The question is which of 9 films that contain lithium reaches a surface energy of 0.406 J/m², to within 0.040 J/m². Each candidate is calculated separately with CHGNet 0.3.0, using the chgnet package. Each candidate's mean nearest-neighbour distance is known from earlier calculations. The values are:

```json
[
  {"candidate": "LiNbS2(11-20)", "crystal structure": "P6_3/mmc", "film": "6.7 Å", "mean nearest-neighbour distance (Å)": 2.449},
  {"candidate": "Li3PS4(100)", "crystal structure": "I-42m", "film": "8.3 Å", "mean nearest-neighbour distance (Å)": 2.162},
  {"candidate": "LiGaTe2(110)", "crystal structure": "I-42d", "film": "9.1 Å", "mean nearest-neighbour distance (Å)": 2.610},
  {"candidate": "LiCoO2(11-20)", "crystal structure": "R-3m", "film": "7.1 Å", "mean nearest-neighbour distance (Å)": 1.918},
  {"candidate": "Li2TiCoO4(010)", "crystal structure": "C2/m", "film": "7.4 Å", "mean nearest-neighbour distance (Å)": 1.934},
  {"candidate": "LiTaO3(11-20)", "crystal structure": "R3c", "film": "5.1 Å", "mean nearest-neighbour distance (Å)": 1.881},
  {"candidate": "LiSiNO(100)", "crystal structure": "Pca2_1", "film": "13.1 Å", "mean nearest-neighbour distance (Å)": 1.716},
  {"candidate": "LiScS2(11-20)", "crystal structure": "P-6m2", "film": "4.3 Å", "mean nearest-neighbour distance (Å)": 2.469},
  {"candidate": "LiAlO2(11-20)", "crystal structure": "R-3m", "film": "7.0 Å", "mean nearest-neighbour distance (Å)": 1.884}
]
```

Earlier results for films that contain lithium show that those with a larger mean nearest-neighbour distance mostly have a lower surface energy. This rule guides the choice of the next candidate.

Starting with LiSiNO(100), we obtain 1.201 J/m².

The value exceeds the target, so a crystal with a larger mean nearest-neighbour distance comes next. For Li3PS4(100), with 2.162 Å, the result is 0.238 J/m².

The result is below the target. The next choice is a crystal with a smaller mean nearest-neighbour distance: Li2TiCoO4(010), at 1.934 Å. It gives 0.819 J/m².

No crystal was found. To see why the search stops, compare two facts. First, the results so far and the search rule require a mean nearest-neighbour distance between 1.934 Å and 2.162 Å. Second, none of the candidates not yet tried lies in that range. The result nearest to the range was 0.238 J/m², for Li3PS4(100).